Search over pressure for the volume per atom of Hg4SiPbP4 (Amm2)

Looking for the pressure that gives Hg4SiPbP4 (Amm2) a volume per atom of 19.62 Å³ (within 0.10 Å³). Using PBEsol in VASP 6.6.1. Settings are limited to 0, 1, 2, 3 and 4 GPa. Other values cannot be run.

Initial setting 0 GPa. Got 23.27 Å³.

1 GPa is next, because pressure lowers the volume per atom and the value so far is too high. It gives 22.67 Å³.

Still short of target. Pushed on to 3 GPa. Result is 19.68 Å³.

This is within the tolerance of the target. The search ends.